# WMo2C3 (P-6m2): finding the thickness of a film with (11-20) faces that gives the wanted mean nearest-neighbour distance

At which thickness of a film with (11-20) faces does the mean nearest-neighbour distance of WMo2C3 (P-6m2) reach 2.1225 Å, within 0.0020 Å? I answered this with MACE-MPA-0 calculations in MACE. Runs are possible at 4.3, 5.8, 7.2 and 8.6 Å and at no other settings.

I started at 5.8 Å, which gives 2.0988 Å. The value is below the target. To see which direction raises it, I ran 4.3 Å next and got 2.0903 Å. This went the wrong way, and the next run is at 7.2 Å instead, with 2.1239 Å. This meets the target of 2.1225 Å within the tolerance, and I stopped after three runs.